For a set of 11 crystals that contain aluminium, a candidate with a minimum direct gap of 3.1 eV, within 0.1 eV, was sought. The calculations were performed with CP2K 2026.2 and PBE+D4, one candidate at a time. Below, the volume per atom known from earlier calculations is tabulated for each of the candidates.

| candidate | structure | volume per atom (Å³) |
|---|---|---|
| Al2Se3 | R3 | 24.328 |
| Al3InSb2As2 | Amm2 | 27.309 |
| RbLaAl2As2 | Pm | 32.584 |
| Al7GaAs8 | Pm | 22.916 |
| Al2PN | Pmc2_1 | 14.624 |
| Al2GaAs3 | Imm2 | 22.934 |
| AlB3N4 | Imm2 | 9.745 |
| Al2SbAs | P-4m2 | 25.930 |
| AlB3N4 | Pmm2 | 9.796 |
| Al3Ga4P3N4 | Cm | 14.418 |
| AlN | rock salt | 8.174 |

Candidates were selected with the help of earlier results for crystals that contain aluminium, which show that a larger volume per atom mostly coincides with a smaller minimum direct gap.

The first candidate was AlB3N4 (Pmm2), for which a minimum direct gap of 2.9 eV was obtained. The result lay below the target. Accordingly, a candidate with a smaller volume per atom was selected, namely AlN (8.174 Å³), which gave 5.8 eV. A straight line through the last two results put the target at a volume per atom of about 9.684 Å³. Of the candidates left, AlB3N4 (Imm2) came nearest, at 9.745 Å³, and gave 3.1 eV. This crystal is therefore the one that was sought, and the search was ended.